**Finding a crystal with a set formation energy among crystals that contain cadmium**

Task: among 11 crystals that contain cadmium, find one with a formation energy of -1.45 eV/atom ± 0.05 eV/atom. Each candidate is calculated separately with vdW-DF-C09 in SIESTA. Previous calculations provide the mean nearest-neighbour distance for each candidate, shown in the table.

| candidate | structure | mean nearest-neighbour distance (Å) |
|---|---|---|
| Cd5Te4S | I4/mmm | 2.85 |
| CdSb2 | Pna2_1 | 2.79 |
| Cd7Ag | Fm-3m | 3.04 |
| Zn2CdO3 | P3m1 | 2.00 |
| CdGeTeSe | P-6m2 | 2.73 |
| ZnCdO2 | P3m1 | 2.04 |
| CdSe | rock salt | 2.83 |
| CdS | Cmcm | 2.65 |
| CdSnTeSe | P-6m2 | 2.78 |
| Cd4HgTe5 | Cm | 2.80 |
| Cd2SeS | Cm | 2.57 |

Among crystals that contain cadmium, a larger mean nearest-neighbour distance has mostly gone with a higher formation energy in earlier results, and the search uses this.

CdSb2 comes first and gives 0.16 eV/atom. Too high, so next comes a crystal with a smaller mean nearest-neighbour distance: Zn2CdO3, at 2.00 Å. It gives -1.43 eV/atom. This is the crystal that was looked for. Total: two runs.